For MoO3 (P2_1/m), the biaxial strain in the (001) plane is varied until the volume per atom is within 0.02 Å³ of 12.72 Å³. The runs use r2SCAN+rVV10 in the unnamed plane-wave code. Only the following settings can be computed: 0, +1.5, +3 and +4.5 %.

Starting at 0 %, the result is 12.35 Å³.

So far the result is too low. It is known that stretching a crystal usually gives it more volume. This points to +3 % as the next setting, and it gives 12.59 Å³.

A straight line through the last two runs reaches the target at about +4.6 %. The nearest available setting is +4.5 %, which gives 12.73 Å³.

This run is within the tolerance. No further settings are tried.